**Mg3Hg2SeS4 (R3m): finding the biaxial strain in the (0001) plane that gives a target in-plane stress**

At which biaxial strain in the (0001) plane does the in-plane stress of Mg3Hg2SeS4 (R3m) come to −1.0 GPa, within 0.2 GPa? This is determined here by calculations with PBEsol, carried out in VASP. Runs can be performed at -2, -1, +1 and +2 %, and at no settings in between.

A first calculation at +1 % returns 0.9 GPa. At this point the result is too high. It is known that more stretching needs more tensile stress. This points the search toward −1 %, where the value is −0.9 GPa. The value is close enough to the target, and the search ends after two runs.